**Search over biaxial strain in the (0001) plane for a chosen in-plane stress in HgZnTe2 (P3m1)**

Runs with PBE in GPAW are used to find the biaxial strain in the (0001) plane at which HgZnTe2 (P3m1) has an in-plane stress of -1.2 GPa, to within 0.1 GPa. Calculations are available only at the following settings: -1.5, -0.75, +0.75 and +1.5 %.

The first setting tried is +0.75 %, and the value there is 0.5 GPa.

As the result to date is too high, and because more stretching needs more tensile stress, the search moves to -1.5 %. This gives -1.2 GPa.

That is close enough to -1.2 GPa, and no further runs are made. In total two runs were needed.